Searching crystals that contain indium for a given band gap

Which of 12 crystals that contain indium has a band gap of 1.06 eV, within 0.09 eV? To answer this, the candidates are calculated one at a time with MVS in VASP. Before these calculations, the structures were relaxed with r2SCAN. The following table gives the mean atomic mass of every candidate. This property is known in advance.

\begin{tabular}{lrr}
\hline
candidate & structure & mean atomic mass (u) \\
\hline
Al2GaIn2Sb5 & R3m & 96.2 \\
AlInO3 & R3c & 38.0 \\
In2Pd & antifluorite & 112.0 \\
Al2GaIn2P5 & R3m & 50.8 \\
ScInN2 & I4\_1/amd & 46.9 \\
InPd & CsCl type & 110.6 \\
GaInAg2S4 & I-42m & 66.1 \\
In5Sb3As2 & Imm2 & 108.9 \\
InAg3 & Cu3Au type & 109.6 \\
Ti2InN & R3m & 56.1 \\
LuInN2 & I4\_1/amd & 79.5 \\
ZnInAsSe & R3m & 83.5 \\
\hline
\end{tabular}

Earlier results for crystals that contain indium show that those with a higher mean atomic mass mostly have a smaller band gap. This guides the choice.

The first candidate is Al2GaIn2P5. Its band gap comes out as 1.84 eV. The value is too high. So the search moves to a higher mean atomic mass. The next candidate is GaInAg2S4 (66.1 u), which gives 1.42 eV. A straight line through the last two results puts the target at a mean atomic mass of about 79.2 u. Of the candidates left, LuInN2 comes nearest, at 79.5 u. It gives 1.95 eV. For LuInN2, the value moved away from the target, against the rule. The mean atomic mass alone does not decide the result. The search continues. To bring the result down, we pick a crystal with a higher mean atomic mass, namely Al2GaIn2Sb5 (96.2 u), and obtain 1.16 eV. This lies above the target. A crystal with a higher mean atomic mass is tried next: In5Sb3As2, at 108.9 u. The result is 1.05 eV. This crystal is the one sought. The search took five runs.